Calculations with r2SCAN in VASP serve to find the biaxial strain in the (001) plane at which the density of In2Ge2O7 (Fd-3m) equals 6.849 g/cm³ within 0.020 g/cm³. Calculations are available only at 0, +1.2, +2.4 and +3.6 %.

The initial run at 0 % yields 6.969 g/cm³. The value so far is too high. Since stretching a crystal usually lowers its density, the next setting is +2.4 %, which gives 6.744 g/cm³.

Drawn through the last two runs, a straight line meets the target at about +1.3 %. The next run is at +1.2 %, the nearest setting, and gives 6.856 g/cm³. This falls within the tolerance, which concludes the search.